## Search over the biaxial strain in the (0001) plane for a target in-plane stress in Si3GeO8 (P3)

Objective: the biaxial strain in the (0001) plane at which Si3GeO8 (P3) has an in-plane stress of 1.796 GPa, to within 0.200 GPa. Method: AM05 as implemented in SIESTA 5.4.2. Calculations are available only at the following settings: -2.4, -1.2, +1.2 and +2.4 %.

The search starts at -2.4 %, giving -2.098 GPa. It is known that more stretching needs more tensile stress. As the value so far is too low, the search moves to +1.2 %, which gives 0.895 GPa. A straight line through the last two runs reaches the target at about +2.3 %. The nearest available setting, +2.4 %, gives 1.678 GPa. This meets the target of 1.796 GPa within tolerance, and the search stops.